The task here is to find, among 13 crystals that contain indium, a crystal whose maximum zone-centre phonon frequency without LO shift is 354 cm⁻¹ within 20 cm⁻¹. Each candidate is calculated in turn with PET-OMat-S in UPET.

For every candidate we already know the mean atomic mass, as given in the following table.

| candidate | structure | mean atomic mass (u) |
|---|---|---|
| Ga4In2Sb3As3 | P3m1 | 91.5 |
| Ca3In | Fm-3m | 58.8 |
| LiInCo4Se8 | F-43m | 70.7 |
| InTlAsBr | Fmmm | 118.5 |
| InAg3 | P-3m1 | 109.6 |
| Ga3InAsN3 | P3m1 | 55.1 |
| In7As2P5 | Imm2 | 79.2 |
| Al2GaIn5Se8 | C2 | 83.1 |
| Ga4InBi5 | R3m | 143.9 |
| GaIn3Sb3As | Cm | 106.8 |
| GaInSb2 | R3m | 107.0 |
| In8SbP7 | Cm | 78.6 |
| AlGaIn3N5 | R3m | 51.1 |

To guide the choice, we rely on earlier results for crystals that contain indium: in these, a higher mean atomic mass is mostly found together with a lower maximum zone-centre phonon frequency without LO shift.

We begin with GaIn3Sb3As, whose maximum zone-centre phonon frequency without LO shift comes out at 219 cm⁻¹. Too low. Following the rule of thumb, we move to a lower mean atomic mass and calculate Al2GaIn5Se8 (83.1 u), which gives 352 cm⁻¹. This crystal therefore meets the target of 354 cm⁻¹ within the tolerance, and the search ends after two runs.